### Finding the share of Sn replaced by Ge that gives Si2SnC (R3m) a set lattice parameter a

The question is which share of Sn replaced by Ge brings the lattice parameter a of Si2SnC (R3m) to 3.72 Å, within 0.01 Å. Each run uses PBE in GPAW 26.7.0. Available settings for runs: 0, 33.3, 66.7 and 100 %, and none in between.

A first calculation at 100 % yields 3.56 Å.

The first run sat at the edge of the settings and fell short. Only one side is left to try. 33.3 % comes next and yields 3.67 Å.

A straight line through the last two runs reaches the target at about 3 %. The nearest available setting, 0 %, gives 3.72 Å.

The result lies within tolerance, and the search is complete after three runs.